### Selection from crystals of space group Imm2 by minimum direct gap

Target: a minimum direct gap of 1.13 eV within 0.07 eV, among 9 crystals of space group Imm2. Each candidate was calculated individually with MS2 using GPAW. The structures used in these calculations had previously been relaxed with PBEsol.

For all candidates, the mean atomic mass is already known and is given in the following table.

```json
[
  {"candidate": "TaNbN2", "mean atomic mass (u)": 75.47},
  {"candidate": "GaB2P3", "mean atomic mass (u)": 30.71},
  {"candidate": "Al2GaP3", "mean atomic mass (u)": 36.10},
  {"candidate": "In2Se3", "mean atomic mass (u)": 93.31},
  {"candidate": "In2Te3", "mean atomic mass (u)": 122.49},
  {"candidate": "Ga2InP3", "mean atomic mass (u)": 57.86},
  {"candidate": "GaIn2P3", "mean atomic mass (u)": 65.38},
  {"candidate": "CsRbO2", "mean atomic mass (u)": 62.59},
  {"candidate": "CsRbSiI5Br", "mean atomic mass (u)": 106.76}
]
```

Among crystals of space group Imm2, a higher mean atomic mass has mostly gone with a smaller minimum direct gap in earlier results, and the selection was made accordingly. Starting with In2Se3, the minimum direct gap comes out as 0.68 eV. The value lies below the target. TaNbN2, whose mean atomic mass is lower at 75.47 u, was calculated next and gives 0.81 eV. Connecting the last two results by a straight line gives a mean atomic mass of about 31.56 u for the target. The next candidate, GaB2P3 (30.71 u), gives 1.10 eV. The result matches the target of 1.13 eV within the tolerance, so this is the crystal sought.